We look for the thickness of a film with (100) faces that brings the band gap of Ag3AsS4 (Pmn2_1) to 1.418 eV, to within 0.030 eV, calculating with MS0 in VASP. The geometries were not relaxed in this step, but earlier with HSE06. Calculations were possible only at 3.9, 7.7, 11.6 and 15.5 Å.

The first run, at 3.9 Å, gives 2.054 eV. Our first run used the outermost setting there is, and the value it gave is too high. That leaves just one side to explore, so we move on to 7.7 Å, which yields 1.936 eV.

The direction was right, the step too small. At 11.6 Å, further on, the result is 1.540 eV. Still short of the target after a step in the right direction, we move on to 15.5 Å and get 1.432 eV. This run, at 15.5 Å, gives 1.432 eV and meets the target, so we stop after four runs.